Runs with PBE in VASP were carried out on LaLuAl2O6 (I-42m) to find the biaxial strain in the (001) plane that gives a density of 7.208 g/cm³, within 0.010 g/cm³. Only the settings -1.5, -0.75, 0, +0.75 and +1.5 % are available for the runs.

A first run was made at 0 %, giving 7.271 g/cm³. The result so far is too high. Given that stretching a crystal usually lowers its density, the appropriate next setting is +1.5 %, and the value obtained with it is 7.134 g/cm³. According to a straight line through the last two points, the target lies at about +0.69 %. A run at the nearest setting, +0.75 %, yielded 7.202 g/cm³. The tolerance is met, so the search is ended here.

For reference, the runs are tabulated below in the sequence in which they were performed.

```
strain (%)  density (g/cm³)
0                     7.271
1.5                   7.134
0.75                  7.202
```